We have 8 films with (010) faces that contain silicon, and we want the one whose work function comes to 4.78 eV, give or take 0.02 eV. Each candidate gets its own PBEsol calculation in GPAW 26.7.0. Here is the mean nearest-neighbour distance for each candidate, known from earlier calculations:

| candidate | crystal structure | film | mean nearest-neighbour distance (Å) |
|---|---|---|---|
| PdSi(010) | Pnma | 6.9 Å | 2.378 |
| MoSiGe(010) | Fdd2 | 4.4 Å | 2.518 |
| Ta2W3MoSi3(010) | – | 9 Å, Mo at the surface | 2.510 |
| TiMoSi2(010) | P2_1/m | 9.9 Å | 2.453 |
| Y2Al2SiGe(010) | Amm2 | 6.0 Å | 2.719 |
| HfNiSiGe(010) | P2_1/m | 3.7 Å | 2.382 |
| SiGeP2(010) | Cm | 8.6 Å | 2.311 |
| W2MoSi4Ge2(010) | C2/m | 6.9 Å | 2.546 |

Earlier results for films with (010) faces that contain silicon show that those with a larger mean nearest-neighbour distance mostly have a smaller work function, and we use this to guide the choice. First up is MoSiGe(010), with a work function of 4.41 eV. As the result falls short of the target, HfNiSiGe(010), with a smaller mean nearest-neighbour distance of 2.382 Å, is calculated next and gives 4.53 eV. This is below the target. The next crystal is SiGeP2(010), whose mean nearest-neighbour distance of 2.311 Å is smaller. It gives 4.94 eV. Linearly, the last two results point to a mean nearest-neighbour distance near 2.339 Å. The closest candidate still open is PdSi(010) at 2.378 Å, which gives 4.71 eV. After four runs, the picture is this. Based on our results and the rule behind the search, the wanted crystal should have a mean nearest-neighbour distance between 2.311 Å and 2.378 Å. When we check the untried candidates, not one of them has a mean nearest-neighbour distance in that interval. So we close the search without finding it. For reference, the closest value we saw was PdSi(010)'s, 4.71 eV.